Which of 11 single layers has an ionisation energy of 7.147 eV, within 0.090 eV? To find out, the ionisation energy is calculated with LDA in PySCF, one candidate at a time. These calculations start from structures that had already been relaxed with PBEsol. Earlier calculations supply one number per candidate, the band gap:

```
candidate       band gap (eV)
NbReWMoS8                 1.2
SnS2                      1.5
GeSnBi4Te8                0.6
PbSe                      1.1
Bi3Sb3Te2Se3S4            0.7
ZnBi2S4                   1.1
Pb4Se3S                   1.1
CrGaBr6                   1.5
MnBi2S4                   0.8
NbReMo2S8                 1.2
HgGeBr6                   1.3
```

Among single layers, a larger band gap has mostly gone with a higher ionisation energy in earlier results, and the search uses this to pick candidates.

The first candidate is MnBi2S4, with an ionisation energy of 5.933 eV. The result lies below the target. We move to a crystal with a larger band gap, NbReWMoS8 (1.2 eV), and get 5.763 eV. Contrary to the rule of thumb, NbReWMoS8 lands further from the target, a sign that band gap alone does not decide the outcome. We go on. Since the result is too low, the search turns to SnS2, whose band gap is larger at 1.5 eV. Its result is 7.195 eV. This is the crystal the search was looking for, found after three runs.